Which biaxial strain in the (100) plane gives PbTiO3 (P4mm) a strain normal to the plane of -0.9 %, within 0.2 %? Runs with PET-OMat-S in UPET settle it. The search is limited to -2.4, -1.2, +1.2 and +2.4 %, as runs at other settings are not possible.

Starting at -1.2 % gives 0.8 %.

The current value is too high. It is known that a crystal that is stretched in a plane usually gets thinner across it. This points to +2.4 %, and the run there gives -1.7 %.

A straight line through the two latest runs points to about +1.2 %. The run at +1.2 %, closest to it, gives -0.9 %.

The result lies within the tolerance, so no further run is needed.